Target transverse strain of LaScFeBiO6 (R3): determination of the strain along [0001] under uniaxial stress

The strain along [0001] under uniaxial stress is sought at which LaScFeBiO6 (R3) has a transverse strain of −0.261 % within 0.030 %. Each run is an r2SCAN calculation in the unnamed code. The choice of setting is restricted to -1.5, -0.75, +0.75 and +1.5 %.

First run: −0.75 %, with 0.145 %. So far the value is too high, and a crystal that is stretched in one direction usually shrinks across it. This points to +0.75 %, which gives −0.124 %. A linear estimate from the last two runs puts the target near +1.51 %. The closest setting available is +1.5 %, which gives −0.253 %. The result is within the tolerance, so the search stops here, after three runs.

The runs above are tabulated in the order made.

| strain (%) | transverse strain (%) |
|---|---|
| −0.75 | 0.145 |
| 0.75 | −0.124 |
| 1.5 | −0.253 |